Calculations with r2SCAN in the unnamed plane-wave code determine the pressure at which SrLi2SnS4 (I-42m) has an electronic permittivity of 4.823, to within 0.010. Runs are available only at 0, 1, 2 and 3 GPa.

First run, at 0 GPa: 4.655. The first run used the setting at one end of the range, and its value came out too low. That leaves only the settings on one side, so 2 GPa is tried next. It gives 4.789.

Right direction, too short a step. The next run, at 3 GPa, gives 4.851. No setting meets the tolerance. The target 4.823 lies between the results of the neighbouring settings 2 GPa and 3 GPa, but neither is close enough. The closest is 3 GPa, at 4.851. Linear interpolation between the two reaches the target at about 2.5 GPa.